**Determination of the biaxial strain in the (0001) plane that gives Mg2ZnO3 (P-3m1) a prescribed volume per atom**

Calculations with LDA in CP2K are used to find the biaxial strain in the (0001) plane at which the volume per atom of Mg2ZnO3 (P-3m1) comes to 9.470 Å³, allowing a deviation of 0.030 Å³. The available settings are restricted to -2, -1, 0, +1 and +2 %, and no intermediate values can be computed.

The initial run is made at 0 %. It gives 9.325 Å³. The value obtained so far is too low. Since stretching a crystal usually gives it more volume, the next run is made at +2 %, which gives 9.601 Å³. A linear estimate from the last two results places the target near +1.1 %. The run is therefore made at +1 %, the closest setting available, and yields 9.463 Å³. This value lies within the tolerance, so no further runs are needed.